# Choosing one of the crystals of space group Pm by its Debye temperature

In this part I wanted to find out which of 11 crystals of space group Pm has a Debye temperature of 303.4 K, within 10.0 K. I calculated the Debye temperature for one candidate at a time with PET-OMAD-S in UPET.

I started from earlier calculations of the mean nearest-neighbour distance, which I collected for all candidates in this table:

| candidate | mean nearest-neighbour distance (Å) |
|---|---|
| Zr3Si2GeN8 | 1.86 |
| Al3GaSbAs2P | 2.44 |
| PdPt3Si4 | 2.42 |
| ScNbVMo | 2.64 |
| ZrTiV2Si4 | 2.46 |
| HfTi2MoSi8 | 2.50 |
| Sc2ZnSnN4 | 2.05 |
| Cu2AgAuPd2Sn2 | 2.70 |
| TaNbTe5 | 2.68 |
| Zr2HfTiSi3Ge | 2.57 |
| ZrHfPd2Si4 | 2.51 |

Since earlier results for crystals of space group Pm show that a larger mean nearest-neighbour distance mostly means a lower Debye temperature, I used the mean nearest-neighbour distance to decide where to look next.

My first calculation was for ZrTiV2Si4, with a result of 595.7 K. This was too high, so I chose a crystal with a larger mean nearest-neighbour distance next: Cu2AgAuPd2Sn2, whose mean nearest-neighbour distance is 2.70 Å. It gave 213.9 K. From a linear estimate based on the last two results, the target should lie near a mean nearest-neighbour distance of 2.64 Å. The closest remaining candidate was ScNbVMo, at 2.64 Å, which gave 303.3 K. This crystal matches the target of 303.4 K within the tolerance, which ended my search.